The question addressed here is what thickness of a film with (110) faces gives BSb (zinc blende) a mean nearest-neighbour distance of 2.234 Å, to within 0.002 Å. Each step is a calculation with PET-MAD-S 1.6, carried out in UPET 0.3.1. The available settings are limited to 3.7, 5.6, 7.5 and 9.3 Å.

The search begins at 7.5 Å, which yields 2.229 Å. Too low so far. To establish the direction, a second point is taken at 9.3 Å, which yields 2.235 Å. As this is close enough to the target of 2.234 Å, no further runs were needed.